## Which number of layers gives MoSe2 (R3m) the band gap I want

The question here is which number of layers gives MoSe2 (R3m) a band gap of 1.57 eV, within 0.04 eV. I calculated it with PW91 in VASP. The crystal structures were relaxed with PBE+D3(BJ) before these calculations. I have 1, 2, 3 and 5 layers to choose from when setting up runs, and nothing in between.

I started at 5 layers, which gives 0.73 eV. Since the starting setting was already an extreme one and the result was too low, I could only move in one direction. The next run, with 2 layers, gives 1.09 eV. Still short of the target in the same direction. At 1 layer the result is 1.56 eV. The target of 1.57 eV is met within the tolerance, and the search stops.